Search over strain along [010] under uniaxial stress for the volume per atom of CaLaPd4Ge4 (C2/m)

Calculations with PBEsol in GPAW 26.7.0 determine the strain along [010] under uniaxial stress at which the volume per atom of CaLaPd4Ge4 (C2/m) comes to 18.691 Å³, within 0.020 Å³. Runs are available only at -1.5, 0, +1.5 and +3 %.

The first run, at 0 %, gives 18.796 Å³. So far the value was too high. The next setting, −1.5 %, lies on the side indicated by the fact that stretching a crystal usually gives it more volume. Its result was 18.691 Å³. This meets the target of 18.691 Å³ within the tolerance, and the search stops after two runs.